Setting the volume per atom of Ta2O5 (Cmmm) by biaxial strain in the (100) plane

At what biaxial strain in the (100) plane does the volume per atom of Ta2O5 (Cmmm) come to 13.818 Å³, to within 0.030 Å³? I looked for it with PET-OMat-S+D3(BJ), run in UPET. I can only run it at -1, 0, +1 and +2 %.

The first run, at 0 %, gives 13.998 Å³. Right now the value is too high. Since stretching a crystal usually gives it more volume, I moved to -1 %. The value there is 13.814 Å³. That result meets the target within the tolerance. No further runs are needed.